**A search for a given mean nearest-neighbour distance among crystals of space group I4/mmm that contain tungsten**

Using LAMMPS 22 Jul 2025 with EAM, candidates from 9 crystals of space group I4/mmm that contain tungsten are calculated one by one until the mean nearest-neighbour distance matches 2.8051 Å within 0.0030 Å. Below, the known mean atomic mass of each candidate is listed:

| candidate | mean atomic mass (u) |
|---|---|
| Ti2TaW5 | 149.49 |
| TaWMo10 | 110.36 |
| W5Mo2 | 158.73 |
| AgW4 | 168.65 |
| Pt3W | 192.27 |
| WMo2 | 125.25 |
| TaCo2W2 | 133.30 |
| Ta2W | 181.91 |
| W4Mo | 166.26 |

For crystals of space group I4/mmm that contain tungsten, the mean atomic mass and the mean nearest-neighbour distance mostly rise together in earlier results, with a higher mean atomic mass going with a larger mean nearest-neighbour distance. The choice below follows this.

1. The first candidate is TaWMo10, with a mean nearest-neighbour distance of 2.7319 Å.
2. The result is too low, so the search moves to a higher mean atomic mass. For Ti2TaW5, with 149.49 u, the value is 2.7756 Å.
3. From a linear estimate based on the last two results, the target lies near a mean atomic mass of 175.90 u. We take Ta2W (181.91 u) and get 2.8033 Å.

At 2.8033 Å, Ta2W meets the target, and the search ends after three runs.